This section follows a search for the biaxial strain in the (0001) plane at which the in-plane stress of Al2Cu (P-3m1) equals 1.578 GPa within 0.400 GPa, using WC in GPAW. We cannot choose the setting freely, because runs are possible only at -2, -1, +1 and +2 %.

A first calculation at -2 % yields -4.200 GPa.

As more stretching needs more tensile stress, and the present value is too low, the search moves towards +1 %. With this setting we obtain 1.765 GPa.

This result is close enough to the target of 1.578 GPa, and the search stops after two runs.